## The ionisation energy of films that contain aluminium and the choice of a candidate

One at a time, candidates from 11 films that contain aluminium are calculated with PBEsol+D3(BJ) in GPAW until one shows an ionisation energy of 5.27 eV, within 0.06 eV. The crystal structures had been relaxed beforehand with PBEsol.

Previous calculations provide the band gap for all candidates.

| candidate | crystal structure | film | band gap (eV) |
|---|---|---|---|
| LiAlO2(001) | P4_12_12 | 9.4 Å | 3.826 |
| AlAs(11-20) | wurtzite | 10.0 Å | 1.526 |
| AlGaSbAs(11-20) | R3m | 8.4 Å | 0.794 |
| Mg4AlSb(11-20) | R-3m | 4.7 Å | 0.401 |
| AlGa2P3(100) | I-4m2 | 7.7 Å | 1.228 |
| Al7As5P2(110) | – | 14 Å, P at the surface | 0.716 |
| AlGaSbP(11-20) | P3m1 | 12.3 Å | 0.693 |
| Al2GaAsP2(010) | Imm2 | 5.9 Å | 0.213 |
| AlGaO3(11-20) | R3c | 4.9 Å | 2.068 |
| AlN(110) | zinc blende | 9.3 Å | 2.636 |
| AlGa2SbAs2(010) | Imm2 | 10.3 Å | 0.470 |

Earlier results for films that contain aluminium show that those with a larger band gap mostly have a higher ionisation energy. This relation guides the choice among the candidates.

The calculation for the first candidate, AlGaO3(11-20), yields 6.86 eV. Since the value is too high, Al2GaAsP2(010) is chosen next for its smaller band gap of 0.213 eV. It yields 5.27 eV. This crystal meets the target, and the search ends after two runs.